### Finding the strain along [0001] under uniaxial stress at which BaInAuAs2 (P3m1) reaches a target transverse strain

Target: a transverse strain of −0.213 % for BaInAuAs2 (P3m1), with a tolerance of 0.050 %. We vary the strain along [0001] under uniaxial stress and calculate each case with PBEsol in VASP 6.6.1. The available runs are at -3, -1.5, +1.5 and +3 % only.

Starting from −3 %, we obtain 0.541 %.

The value so far is too high. Since a crystal that is stretched in one direction usually shrinks across it, the next setting to try is −1.5 %, and it gives 0.261 %.

From the last two runs, a straight line gives about +1.0 %. Closest available is +1.5 %, which gives −0.247 %.

That lands within the tolerance around the target −0.213 %, and we stop.